The task is to find the share of Pb replaced by Ge at which PbSe (I4/mmm) has a volume per atom of 26.816 Å³, to within 0.300 Å³, using calculations with rev-vdW-DF2 in Quantum ESPRESSO. You are limited to the settings 0, 25, 50, 75 and 100 %, and no runs can be made at values in between.

As a starting point we take 75 %, and the result is 24.183 Å³.

That is below the target, but one point is not enough to know in which direction to move. A second run at 25 % gives 27.745 Å³.

One of the runs at 25 % and 75 % is above the target and the other below, so we choose 50 % between them. The result is 26.006 Å³.

Although the target of 26.816 Å³ lies between the results for 25 % and 50 %, which are neighbours among the available settings, neither result is close enough to count. The best we can report is 50 %, giving 26.006 Å³. Interpolating linearly between the two results suggests that the target would be reached at about 38 %.